### Finding the strain along [1-100] under uniaxial stress that gives Mg2Cd3Ag3 (P-6m2) a chosen volume per atom

The aim here is to find the strain along [1-100] under uniaxial stress that gives Mg2Cd3Ag3 (P-6m2) a volume per atom of 18.828 Å³, within 0.010 Å³. All runs use r2SCAN, in VASP. The calculations cover only the settings -1.6, -0.8, 0, +0.8 and +1.6 %.

The search starts at 0 %. This gives 18.918 Å³. So far the value is too high. It is known that stretching a crystal usually gives it more volume. The search therefore moves to -1.6 %, which gives 18.790 Å³. A straight line through the last two points crosses the target at about -1.12 %. The run at -0.8 %, the nearest setting, gives 18.850 Å³. Between -1.6 % and -0.8 % there is no further setting. The target of 18.828 Å³ falls between their results, but neither lies within the tolerance. So the search stops here. The closer one is -0.8 %, giving 18.850 Å³. A linear estimate places the target at about -1.09 %.